# Selecting from crystals of three elements for a required band gap

The aim is to find which of 10 crystals of three elements has a band gap of 0.351 eV to within 0.070 eV. Candidates are taken one at a time and calculated with HSE06+D4 in the unnamed code. We took the structures as relaxed with r2SCAN and did not relax them again.

We start from the known mean atomic mass of each candidate, listed here.

```
candidate  structure  mean atomic mass (u)
K3In3Bi2       P-6m2                109.96
LiAgCl2         R-3m                 46.43
Ga2SbAs         P3m1                 84.03
GaAlAs2        P-4m2                 61.64
K3Li3Bi2       P-6m2                 69.51
Ga2AsN            Cm                 57.09
In3As2P         Pmm2                 87.55
K3Na3Bi2       P-6m2                 75.53
K3Ag3Bi2       P-6m2                107.36
Ga6As5N         P31m                 67.25
```

In crystals of three elements, as earlier results show, the band gap mostly decreases as the mean atomic mass becomes higher. This served as our guide in the search.

We start with K3Li3Bi2, which gives 0.624 eV.

The result is above the target. We therefore pick K3Na3Bi2, whose mean atomic mass is higher at 75.53 u, and obtain 0.339 eV.

Since this crystal meets the target, we stop here.